### Strain along [001] under uniaxial stress required for a target mean nearest-neighbour distance in TiTaNbN3 (Pmm2)

This record addresses the following question: at which strain along [001] under uniaxial stress does the mean nearest-neighbour distance of TiTaNbN3 (Pmm2) reach 2.200 Å, within 0.001 Å? The answer is determined by calculations with PET-MAD-S 1.6 in UPET. The search is restricted to the computed settings, namely -2, -1, 0, +1 and +2 %.

A first calculation at -2 % gives 2.174 Å. As stretching a crystal usually moves its atoms apart, and the value obtained so far was too low, the search continued with 0 %. The result was 2.192 Å. A linear estimate from the last two results places the target near +0.9 %. The closest setting, +1 %, gives 2.197 Å. From the last two points, a linear estimate puts the target at roughly +1.6 %. The nearest setting is +2 %, where the result is 2.200 Å. This is within the tolerance, and the search ends here.